The exercise asked which of 10 crystals of space group P-3m1 had a density of 6.1 g/cm³, within 0.1 g/cm³. The density was calculated with PBE+D3(BJ) in GPAW, one candidate at a time.

The mean atomic mass of each candidate was already known and was listed in the table below.

| candidate | mean atomic mass (u) |
|---|---|
| SnTeS | 93 |
| Mo2TeS3 | 69 |
| Bi2Se | 166 |
| NiO2 | 30 |
| CdI2 | 122 |
| Zr2TiSe2S4 | 57 |
| Zr2VSnSe8 | 82 |
| Hf3V2Se10 | 95 |
| VSn2Se6 | 85 |
| LiMo3Se6 | 77 |

For crystals of space group P-3m1, earlier results indicated that a higher mean atomic mass mostly went with a higher density. We used this to choose among the candidates.

A first run was made for Hf3V2Se10, giving 7.2 g/cm³. Being too high, the result led to the choice of Mo2TeS3, a crystal with a lower mean atomic mass of 69 u, which yielded 6.1 g/cm³. This crystal met the target within the tolerance, and the search ended after two runs.